This part of the report searches for the pressure that gives ZnGa2Ni (P-3m1) a maximum zone-centre phonon frequency without LO shift of 307.50 cm⁻¹, within 0.50 cm⁻¹, based on calculations with PET-MAD-S 1.6 in UPET. Only the settings 0, 2, 4 and 6 GPa were available for the runs.

A first run was made at 2 GPa and gave 297.95 cm⁻¹. As the value so far is too low and one run gives no direction, a second calculation at 0 GPa was carried out, with the result 296.60 cm⁻¹.

The previous step went the wrong way, and so the next run at 4 GPa, on the other side, gives 300.68 cm⁻¹. Because the last step was in the right direction but too small, 6 GPa was tried next, further along, and it gives 307.19 cm⁻¹. This meets the target of 307.50 cm⁻¹ within the tolerance, which brought the search to an end.